Target: a minimum direct gap of 6.015 eV for BaZrO3 (cubic perovskite), within 0.008 eV. The strain along [111] under uniaxial stress is varied. Runs use PBE0@PBE in GPAW 26.7.0. Structures were relaxed with LDA before these calculations. Runs are available only at 0, +0.8, +1.6 and +2.4 %.

First run: +1.6 %, giving 5.919 eV. That is too low. One run does not show which way to go. A second run is made at +0.8 %. It gives 5.971 eV.

A linear estimate from the last two runs puts the target at about +0.12 %. The next run is at 0 %, the nearest setting. Result: 6.017 eV. This is within the tolerance. The search ends.